Screening crystals of space group Fm-3m for a target maximum zone-centre phonon frequency without LO shift

Which of 11 crystals of space group Fm-3m has a maximum zone-centre phonon frequency without LO shift of 259.98 cm⁻¹, within 20.00 cm⁻¹? The candidates are calculated one by one with PBE in Quantum ESPRESSO. Values of the volume per atom, known from earlier calculations, are tabulated below for all candidates.

```
candidate   volume per atom (Å³)
Cs2PbF6                   23.936
TiNiF6                    14.718
K2NaAlF6                  14.134
K3Sb                      38.407
Cs2NaLaCl6                34.874
Cs2GeCl6                  32.979
Cs2ScAgCl6                29.701
HfNiF6                    16.340
Ba2YBiO6                  16.377
Ca2TiPbO6                 13.356
ZrNiF6                    16.450
```

Within crystals of space group Fm-3m, earlier results show a lower maximum zone-centre phonon frequency without LO shift mostly accompanying a larger volume per atom, which guides the selection. The search begins with Cs2PbF6, which gives 466.41 cm⁻¹. This is too high, so a crystal with a larger volume per atom is taken next: Cs2GeCl6, whose volume per atom is 32.979 Å³. It gives 281.74 cm⁻¹. A straight line through the last two results puts the target at a volume per atom of about 34.045 Å³. Of those left, Cs2NaLaCl6 comes nearest (34.874 Å³), and it gives 261.64 cm⁻¹. Having reached the target after three runs, the search ends with this crystal.